## A density to order: picking from crystals that contain copper

The search covers 12 crystals that contain copper, looking for one with a density of 11.38 g/cm³, within 0.30 g/cm³. Each candidate is calculated separately with r2SCAN in VASP 6.6.1.

The mean atomic masses of all candidates are known from the start:

| candidate | mean atomic mass (u) |
|---|---|
| Cu2Pt2Te3S (I4/mmm) | 116.51 |
| K2InCuCl6 (Fm-3m) | 46.93 |
| Cu7AuO4 (P2/m) | 58.82 |
| Cu3SbTe4 (I-42m) | 102.85 |
| CuAgPdBi (F-43m) | 121.70 |
| Cu2Pt (P2_1/m) | 107.39 |
| CaCu2O3 (Pmmn) | 35.86 |
| Mg2ZnCu3S6 (P2/m) | 41.42 |
| HfZnCu2Se4 (I-4) | 85.86 |
| Ti3Ta2Cu5 (P3m1) | 82.32 |
| Al5CuW2 (P4/mmm) | 70.77 |
| TiNb2CoCu6 (P4mm) | 67.39 |

Among crystals that contain copper, a higher mean atomic mass has mostly gone with a higher density in earlier results, and the search uses this to pick candidates.

1. Calculated first, Cu3SbTe4 yields a density of 6.12 g/cm³.
2. That is too low, so the next candidate should have a higher mean atomic mass: Cu2Pt2Te3S, at 116.51 u. It gives 9.87 g/cm³.
3. Since the result is too low, the search turns to CuAgPdBi, whose mean atomic mass is higher at 121.70 u. Its result is 11.22 g/cm³.

The value lies within the tolerance, which makes this crystal the answer to the search.